# Candidate search for a specified surface energy among films with (010) faces

Calculations with PET-OMat-S+D3(BJ) in UPET were run on one candidate at a time to find which of 9 films with (010) faces had a surface energy of 2.2 J/m², within 0.1 J/m². For each candidate, mean nearest-neighbour distance was available from earlier calculations and is shown here.

```
candidate         crystal structure    film  mean nearest-neighbour distance (Å)
Al3InAs4(010)                    Cm   6.1 Å                                2.470
Zn2SO(010)                       Cm   5.2 Å                                2.010
BaCl2(010)                     Pnma   9.3 Å                                3.048
Al4GaSb4As(010)                  Cm   6.5 Å                                2.584
BiSbSe3(010)                     Cc  14.9 Å                                2.698
MgSn2O3(010)                 P2_1/m   6.0 Å                                2.075
Cd2HgTe2S(010)                 Imm2   4.5 Å                                2.637
MgZn3O4(010)                   Amm2  11.9 Å                                1.929
Cd5HgTe3Se3(010)                 Cm  20.0 Å                                2.681
```

For films with (010) faces, earlier results indicated that surface energy mostly fell as mean nearest-neighbour distance rose, with a larger mean nearest-neighbour distance giving a lower surface energy. Candidates were chosen accordingly.

The search began with Al4GaSb4As(010), whose surface energy came out as 0.8 J/m².

Being too low, the value called for a crystal with a smaller mean nearest-neighbour distance. Zn2SO(010), at 2.010 Å, was chosen and gave 0.8 J/m².

The result was below the target, so the next candidate had a smaller mean nearest-neighbour distance. This was MgZn3O4(010) (1.929 Å), which gave 2.8 J/m².

The search ended without a match. Based on the results so far and the rule that guided the search, the wanted crystal was expected to have a mean nearest-neighbour distance between 1.929 Å and 2.010 Å, but none of the untried candidates fell in that range. The closest result was that of MgZn3O4(010), at 2.8 J/m².